The question was at which share of P replaced by As the volume per atom of CdSnP2 (I-42d) would reach 26.222 Å³, within 0.100 Å³, and we answered it with r2SCAN calculations in VASP 6.6.1. Only the settings 0, 25, 50, 75 and 100 % are admissible for the calculations.

We started at 75 % and got 27.628 Å³. That was too high, and from one run we could not tell which way to move, so we ran a second one at 100 %. It gave 28.398 Å³. The linear estimate from the last two runs put the target at about 29 %, so we went to 25 %, the nearest available setting. That gave 26.193 Å³. This result was close enough to the target of 26.222 Å³, and the search ended after three runs.